**Biaxial strain in the (110) plane as a means of setting the mean nearest-neighbour distance of Pt3Sn (Cu3Au type)**

For Pt3Sn (Cu3Au type), the biaxial strain in the (110) plane is sought that yields a mean nearest-neighbour distance of 2.835 Å, with a tolerance of 0.003 Å. Answers are obtained from PBEsol calculations carried out with VASP 6.6.1. In the present work, only the settings -2.25, -1.5, -0.75 and 0 % were accessible to calculation.

The first run, at -0.75 %, gives 2.812 Å.

The current value is too low. As stretching a crystal usually moves its atoms apart, the appropriate next setting is 0 %, for which the calculation returned 2.833 Å. This falls within the tolerance, and the search is accordingly concluded.